Locating the wanted bulk modulus among crystals of space group Amm2

Which of 8 crystals of space group Amm2 has a bulk modulus of 167.04 GPa, within 3.00 GPa? Candidates are calculated one at a time with PBE in Quantum ESPRESSO 7.5.

Each candidate's volume per atom, as obtained in earlier calculations, is given here.

\begin{tabular}{lr}
\hline
candidate & volume per atom (Å³) \\
\hline
Li2TaNbO6 & 14.33 \\
Mg2Cd2Te3Se & 33.54 \\
ZnBe3O4 & 8.63 \\
K4Ag2AsP & 29.92 \\
Al4As3P & 22.85 \\
Al4P3N & 17.89 \\
Al4AsP3 & 21.50 \\
MgZn2CdO4 & 13.95 \\
\hline
\end{tabular}

Among crystals of space group Amm2, earlier results show that a larger volume per atom mostly goes with a lower bulk modulus. This guides the choice of candidates. Li2TaNbO6 comes first and gives 68.81 GPa. Next, with a smaller volume per atom: ZnBe3O4 (8.63 Å³), giving 168.40 GPa. This crystal is the one sought, and the search ends.